**Target density: a search through crystals that contain tantalum**

Among 12 crystals that contain tantalum, one with a density of 7.4 g/cm³ is sought. The tolerance is 0.3 g/cm³. Calculations use AM05 in SIESTA and cover one candidate per run. Known mean atomic masses of the candidates:

| candidate | mean atomic mass (u) |
|---|---|
| TiTa2Al (P4/mmm) | 109 |
| Ti3Ta3Si2C4 (P3m1) | 66 |
| TaInSeS (Pmm2) | 102 |
| Ba2TaAlO6 (Fm-3m) | 58 |
| TaSbO5 (Pm) | 55 |
| Ta3MoN2 (P3m1) | 111 |
| Ta3VN2 (P3m1) | 104 |
| Ca3LaTa3O12 (R3m) | 52 |
| Ta3NbC4 (Pm-3m) | 85 |
| HfTaC2 (P4/mmm) | 96 |
| TaPO (P2_1/c) | 76 |
| TaAlCo2 (P4/mmm) | 81 |

Among crystals that contain tantalum, a higher mean atomic mass mostly goes with a higher density. Earlier results show this. The search uses it as a guide.

First, TaAlCo2 is tried. Its density is 10.8 g/cm³. The last result is too high. A crystal with a lower mean atomic mass is next. This is Ba2TaAlO6, with a mean atomic mass of 58 u. It gives 7.6 g/cm³. This crystal matches the target of 7.4 g/cm³. The search is complete after two runs.